Problem: find the biaxial strain in the (0001) plane for which the mean nearest-neighbour distance of Hf3Se2S4 (P-3m1) equals 2.5723 Å within a tolerance of 0.0006 Å. Calculations use PBE+D3(BJ) in VASP. Consider only 0, +0.5, +1 and +1.5 %, since runs at any other setting are not possible here.

We begin at 0 % and obtain 2.5645 Å. With the value too low, the next setting is chosen on the side indicated by the fact that stretching a crystal usually moves its atoms apart. This is +1 %, and the result is 2.5722 Å. This meets the target of 2.5723 Å within the tolerance. The search ends after two runs.